# Selection of crystals of space group Cm by minimum direct gap

The question was which of 8 crystals of space group Cm had a minimum direct gap of 0.60 eV, within 0.06 eV. The minimum direct gap was calculated for one candidate at a time with r2SCANh in VASP. Before these calculations, all structures had been relaxed with PBEsol.

For all candidates, the mean atomic mass was known beforehand:

| candidate | mean atomic mass (u) |
|---|---|
| ZrHfPb2Se6 | 115.8 |
| Ga3In3Sb2P4 | 76.8 |
| HgCdSe2 | 117.7 |
| ScAlGaInO6 | 35.2 |
| ZrSnPb2Se6 | 109.8 |
| ZrTiPb2Se6 | 102.7 |
| AlIn4As5 | 86.1 |
| HgCdTe2 | 142.1 |

Among crystals of space group Cm, a higher mean atomic mass had mostly gone with a smaller minimum direct gap in earlier results. The choice was guided by this.

The search began with ZrTiPb2Se6, which gave 1.23 eV.

Since the value exceeded the target, the next candidate was HgCdSe2, with a higher mean atomic mass of 117.7 u. Its result was 0.58 eV.

The search ended with HgCdSe2, whose result of 0.58 eV met the target of 0.60 eV. In total, two runs were made.